## Selecting one of the crystals of space group Pmm2 that contain bromine by its band gap

Which of 10 crystals of space group Pmm2 that contain bromine has a band gap of 1.006 eV, within 0.070 eV? The band gap is calculated one candidate at a time with PBEsol in Quantum ESPRESSO. The table below lists the formation energy of each candidate from earlier calculations.

```
candidate      formation energy (eV/atom)
CuAuIBr                             -0.12
Cs2Pb2I3Br3                         -1.29
Ca6As2IBr3Cl2                       -1.89
SrCdAsBr                            -0.92
SrHgAsBr                            -0.93
Cs2Pb2H3Br3                         -0.66
Ca2Mg2As2IBr                        -0.98
Cs2Pb2Br3Cl3                        -1.48
Cs2Pb2Br3F3                         -1.90
CaMgAsBr                            -1.05
```

Earlier data on crystals of space group Pmm2 that contain bromine show a trend. A higher formation energy mostly comes with a smaller band gap. A first calculation on SrHgAsBr gives 0.000 eV. The value is below the target, so we pick a lower formation energy. Cs2Pb2Br3Cl3 has -1.48 eV/atom and gives 1.698 eV. The linear estimate for the formation energy is about -1.26 eV/atom. Cs2Pb2I3Br3 comes closest among the remaining candidates, at -1.29 eV/atom. Result: 1.368 eV. Linear estimate: a formation energy of about -1.08 eV/atom. Nearest candidate left: CaMgAsBr, with -1.05 eV/atom. Result: 0.998 eV. This crystal matches the target. No further candidates are needed.